A search is made among 15 crystals of space group Pm for a band gap of 1.246 eV, within 0.050 eV. One candidate at a time is calculated, with PBE+D3 in GPAW 26.7.0. Structures were relaxed beforehand with PBE, not with the method used here. Each candidate's mean atomic mass is known from the start. The values are as follows.

```
candidate    mean atomic mass (u)
Al3InAs4                    61.93
AlIn3As2P2                  72.90
MgZnCd2Se4                  78.80
AlGaIn2Sb4                 101.67
Si2GeSn2CN8                 35.02
Zn4Te2SeS                   78.47
Ga3InAs4                    77.96
InB3Sb2P2                   56.59
Al2GaBN4                    23.82
GaIn5As4P2                  83.79
GaIn5SbAs4P                 91.35
Ga3InP4                     55.99
AlGa2InP4                   50.64
MgZn3O4                     35.56
AlGa2InSb4                  96.04
```

Earlier results for crystals of space group Pm show that those with a higher mean atomic mass mostly have a smaller band gap. This was used to guide the choice.

The first candidate is Al2GaBN4, with a band gap of 3.597 eV. The result is too high, so a crystal with a higher mean atomic mass is taken next: MgZnCd2Se4, with 78.80 u. It gives 1.002 eV. Linear estimate: a mean atomic mass of about 73.63 u. Nearest remaining candidate: AlIn3As2P2, at 72.90 u. Result: 0.446 eV. The rule of thumb fails for AlIn3As2P2: its result lies further from the target. The mean atomic mass therefore does not decide alone. More candidates follow. Since the last value falls short of the target, a candidate with a lower mean atomic mass is chosen. AlGa2InP4 (50.64 u) gives 1.107 eV. The value lies below the target. A lower mean atomic mass is therefore sought, and MgZn3O4, at 35.56 u, gives 1.267 eV. The target of 1.246 eV is met by this crystal. The search is complete after five runs.